Calculations with PBEsol in VASP 6.6.1 serve to locate the biaxial strain in its plane at which Bi2Sb4Te6Se3 (single layer) reaches an electron affinity of 5.10 eV, within 0.03 eV. All calculations start from structures previously relaxed with PBE. The available settings were limited to 0, +1, +2 and +4 %.

Starting at 0 %, the calculation gives 4.56 eV. With the first setting already at the limit of the range and its result too low, every remaining candidate lies on one side. Next in line is +1 %, with a result of 4.71 eV. Linear estimation from the last two runs gives about +3.6 %. At +4 %, the closest setting available, the result is 5.10 eV. With this value inside the tolerance, the search stops after three runs.